Setting the minimum direct gap of Al4Se3S (P3m1) through the biaxial strain in the (0001) plane

The goal is a minimum direct gap of 2.325 eV for Al4Se3S (P3m1), within 0.010 eV. We look for the biaxial strain in the (0001) plane that gives it. The runs use LDA in PySCF 2.15.1. One point on the geometry. The structures come from an earlier relaxation with PBE+D3(BJ). The catch is that runs exist for -3, -1.5, 0, +1.5 and +3 % and for nothing in between.

Start with 0 %. The value comes out at 1.943 eV. The value is below the target. We do not yet know the direction, so the next run is at -1.5 %. That gives 2.303 eV. Right direction, too small a step. We push on to -3 %. The result is 2.331 eV. That result falls inside the tolerance. The search ends here, with three runs in total. If we interpolate between the runs, we get about -2.68 % for exactly 2.325 eV.